At which biaxial strain in its plane does the mean nearest-neighbour distance of NbWTe4 (single layer) come to 2.749 Å, within 0.001 Å? This was determined from PET-OMAD-S calculations in UPET 0.3.1. Within this study, runs can be made at -1.5, 0, +1.5 and +3 % and at no other setting.

At 0 %, the initial calculation yields 2.736 Å.

At this stage the result was too low. It is known that stretching a crystal usually moves its atoms apart, so +1.5 % was chosen next, giving 2.742 Å.

The linear estimate from the last two runs is about +3.3 %. Choosing the nearest setting, +3 %, gives 2.750 Å.

Since this result is within the tolerance, no further runs were needed. In total, the search took three runs.